At which thickness of a film with (001) faces does NaIO4 (I4_1/a) have a mean nearest-neighbour distance of 1.8891 Å, to within 0.0007 Å? We address this with PET-MAD-S 1.6 calculations in UPET. Runs were possible only at the settings 5.9, 8.8, 11.7 and 14.7 Å.

At 14.7 Å, the calculation yields 1.9024 Å. Since the first setting lies at one end of the range, a result that is too high leaves only one side open. The search moves to 11.7 Å. This run gives 1.8999 Å. The last step went the right way but not far enough. The next run is at 5.9 Å, further on. It gives 1.8890 Å. The tolerance is met, and the search stops after three runs.